The task is to find, among 11 crystals of space group Pmn2_1, a crystal with a band gap of 0.35 eV, within 0.05 eV. Candidates are calculated one at a time with rVV10 in the unnamed code. Values of mean nearest-neighbour distance for all candidates are available from previous calculations:

```
candidate  mean nearest-neighbour distance (Å)
TiSnSe4                                 2.6318
SnPbSeS                                 2.8602
Ge2BrN                                  2.1996
GeSnTe2                                 2.9120
GeSnS2                                  2.5768
GePbSe2                                 2.8535
AuHO2                                   1.4063
TiPtSi2                                 2.5748
PbO                                     2.2758
TaPtSi2                                 2.5218
WMoO6                                   1.7910
```

In earlier results for crystals of space group Pmn2_1, the band gap is mostly smaller when the mean nearest-neighbour distance is larger. This relation is used to select the next candidate.

1. The first candidate is WMoO6, with a calculated band gap of 1.31 eV.
2. Since the value exceeds the target, a crystal with a larger mean nearest-neighbour distance is chosen next. This is GeSnS2, at 2.5768 Å, which gives 0.90 eV.
3. With the result too high, the search turns to a larger mean nearest-neighbour distance. SnPbSeS, with 2.8602 Å, gives 0.38 eV.

This matches the target within the tolerance, so this crystal is the one sought.